The biaxial strain in the (10-10) plane is varied until the band gap of ZrGe2SnO6 (R3m) equals 3.98 eV to within 0.01 eV. Each run is a calculation with B3LYP in VASP 6.6.1. All calculations were performed on structures that had been relaxed beforehand with PBEsol. Calculations are available only at the following settings: -1, 0, +1 and +2 %.

At 0 %, the starting point, the calculation returns 4.02 eV. The value exceeds the target, but one run alone does not indicate the direction of change. A second calculation at +1 % gives 3.98 eV. This value agrees with the target of 3.98 eV within the tolerance, so no further run is required.